At which strain along [1-100] under uniaxial stress does the volume per atom of CrFeB4 (P-6m2) reach 7.74 Å³, to within 0.01 Å³? Calculations with PBEsol in VASP answer this. The choice is restricted to -2, -1, 0, +1 and +2 %.

Starting at 0 %, the value comes out at 7.70 Å³. The value so far is too low. Since stretching a crystal usually gives it more volume, the next setting is +1 %, on the side this points to. It gives 7.73 Å³. That is within the tolerance, so the search ends here.